Screening of crystals that contain nitrogen for a chosen band gap

I searched 11 crystals that contain nitrogen for a band gap of 0.8 eV within 0.1 eV. The band gap of each candidate was computed individually with AM05 in SIESTA. The search draws on the known mean atomic mass of each candidate, given in this table.

| candidate | structure | mean atomic mass (u) |
|---|---|---|
| TaVN | P3m1 | 81.97 |
| TiVMoN3 | Imm2 | 39.46 |
| ScAlB2N4 | Pm | 18.70 |
| InAlN2 | C2/m | 42.45 |
| SrMg2N2 | P4mm | 32.85 |
| TaN | I4_1md | 97.48 |
| SrHfN2 | R-3m | 73.53 |
| NbN | rock salt | 53.46 |
| ZnSiN2 | P3m1 | 30.37 |
| TaNb2CN2 | Cm | 67.80 |
| YScInN3 | P3m1 | 48.45 |

Among crystals that contain nitrogen, a higher mean atomic mass has mostly gone with a smaller band gap in earlier results. This guided the choice of candidates. I began with TaVN, which gave 0.0 eV. To bring the value up, I chose NbN, whose mean atomic mass is lower at 53.46 u. Its result was 0.0 eV. This is too low, so I turned to a crystal with a lower mean atomic mass: ZnSiN2, whose mean atomic mass is 30.37 u. It gave 0.8 eV. With this result inside the tolerance, this crystal is the one sought, found after three runs.